Screening crystals that contain platinum for a desired density

Which of 13 crystals that contain platinum has a density of 8.179 g/cm³, within 0.200 g/cm³? The density is calculated with r2SCAN in the unnamed code, one candidate at a time.

Known values of the mean atomic mass for the candidates are as follows.

| candidate | structure | mean atomic mass (u) |
|---|---|---|
| AuPtSn8 | C222 | 134 |
| LiZnPt6 | P4/mmm | 155 |
| Ag2Pt | antifluorite | 137 |
| Hf2InPt2Sb | I-42d | 164 |
| PtSn | P6/mmm | 157 |
| Al4CoNiPt2 | Amm2 | 77 |
| Al3NiCuPt | Amm2 | 66 |
| Al3NiPt | P3m1 | 67 |
| Y4Pt4GeSn3 | P-43m | 130 |
| MnCoNi4Pt2Mo8 | I4/mmm | 94 |
| TiAlCuPt | F-43m | 83 |
| Y2ZnPt | P4/mmm | 110 |
| Ti3Pt | Pm-3n | 85 |

Earlier results for crystals that contain platinum show that those with a higher mean atomic mass mostly have a higher density. This guides the choice of candidates.

For the first candidate, AuPtSn8, the density is found to be 9.001 g/cm³.

The result exceeds the target, so the search turns to a lower mean atomic mass. With Y4Pt4GeSn3, whose mean atomic mass is 130 u, the value is 9.158 g/cm³.

With Y4Pt4GeSn3, the value moved the wrong way, despite the guide. The mean atomic mass does not account for everything, and further candidates are calculated. Since the result is too high, Y2ZnPt is chosen next for its lower mean atomic mass of 110 u. The result is 8.315 g/cm³.

This crystal fulfils the requirement. No further candidates are examined.